## Pressure as a control on the minimum direct gap of PbTiO3 (P4mm)

I sought the pressure at which the minimum direct gap of PbTiO3 (P4mm) comes to 1.959 eV with a tolerance of 0.050 eV, running WC calculations in Quantum ESPRESSO at several settings. Before these calculations, I relaxed the structures with a different method, r2SCAN. Calculations are available only at the following settings: 0, 4, 8 and 16 GPa.

The first run, at 0 GPa, gives 2.576 eV.

I began at one end of the range of settings, and the result there was too high. All remaining candidates lie on the opposite side, so the second run uses 4 GPa. It gives 1.947 eV. That is close enough to 1.959 eV, and the search is complete.